Let's find a crystal among 9 crystals of space group Cm whose effective electron mass is 0.33 mₑ, within 0.01 mₑ. We run CP2K 2026.2 with optB88-vdW on one candidate at a time. We took the structures as relaxed with r2SCAN and did not relax them again.

We start from what earlier calculations tell us about the band gap of each candidate:

| candidate | band gap (eV) |
|---|---|
| ScGaIn4N6 | 0.90 |
| K2TaNbO6 | 2.18 |
| Zn2Cd3Se2S3 | 0.94 |
| Al5GaSb6 | 0.90 |
| AlGaIn4N6 | 0.65 |
| Cd2Bi2S4IBr | 1.76 |
| Al5GaAs6 | 1.51 |
| GaIn4BN6 | 0.61 |
| YGaIn4N6 | 0.63 |

Among crystals of space group Cm, earlier results show that a larger band gap mostly comes with a larger effective electron mass. This guides which candidate we try next.

We start with Al5GaSb6, and its effective electron mass comes out as 0.10 mₑ. With the value below the target, Cd2Bi2S4IBr is tried next for its larger band gap of 1.76 eV. The result is 0.33 mₑ. So this crystal is the one we wanted, and we are done.